For Li2S (antifluorite), the pressure is varied until the calculated mean nearest-neighbour distance equals 2.4200 Å within 0.0050 Å. All runs use PBE+D2 in ABINIT. Calculations are available only at the settings 0, 1.5, 3 and 6 GPa.

The initial run is made at 0 GPa and gives 2.4692 Å. The value so far is too high. Since pressure usually brings the atoms closer together, the next run used 3 GPa, which gave 2.4173 Å. That result is within the tolerance, and the search is complete after two runs. Between the runs, an interpolated estimate gives about 2.84 GPa as the setting for exactly 2.4200 Å.